### Setting the density of SiSn (Pmma) through the biaxial strain in the (001) plane

At what biaxial strain in the (001) plane does the density of SiSn (Pmma) come to 4.36 g/cm³, within 0.01 g/cm³? The runs below, done with HSE06 in VASP 6.6.1, answer this. I should say that runs are possible at 0, +1.2, +2.4 and +3.6 % and at nothing in between.

Starting at 0 %, the result was 4.55 g/cm³. The value so far is too high. Since stretching a crystal usually lowers its density, the next setting belongs on the side that corrects this, so I tried +2.4 %, which gives 4.42 g/cm³. The linear estimate from the two latest runs is about +3.5 %. At +3.6 %, the nearest setting available, the result was 4.36 g/cm³. That meets the target within the tolerance, so there was no need to go further. In all, the search used three runs.